# Which biaxial strain in the (001) plane gives ZrHf2VO8 (Cmmm) the volume per atom we want

Take ZrHf2VO8 (Cmmm). Which biaxial strain in the (001) plane gives it a volume per atom of 11.91 Å³, to within 0.03 Å³? We'll find out by running vdW-DF in SIESTA 5.4.2. We can't pick any setting we like. We can run at -3.6, -2.4, -1.2 and 0 %, and only there.

We start at 0 %. That gives 12.46 Å³. Right now we are too high. Here is the physics: stretching a crystal usually gives it more volume. That points to -2.4 %. The result is 12.09 Å³. Put a straight line through those two points. The target sits at roughly -3.6 %. We run -3.6 %, the nearest setting, and get 11.91 Å³. That is inside the tolerance. We end the search after three runs.